**The band gap of SrTiO3 (cubic perovskite) as a function of biaxial strain in the (110) plane**

We search for the biaxial strain in the (110) plane that brings the band gap of SrTiO3 (cubic perovskite) to 3.23 eV within 0.01 eV, using G0W0@PBE in ABINIT. A relaxation with PBEsol precedes these calculations and fixes the structures. Runs are available at 0, +0.8, +1.6 and +2.4 % and at no other setting.

Our first run uses +2.4 % and returns 3.05 eV. The opening run at the edge of the range returns a value below the target. That leaves settings on one side only, and +1.6 % comes next, with a result of 3.14 eV. The linear estimate from the last two runs points to about +0.80 %, so we run at +0.8 %, the closest available setting. It yields 3.23 eV. The value is close enough to the target, so the search concludes after three runs.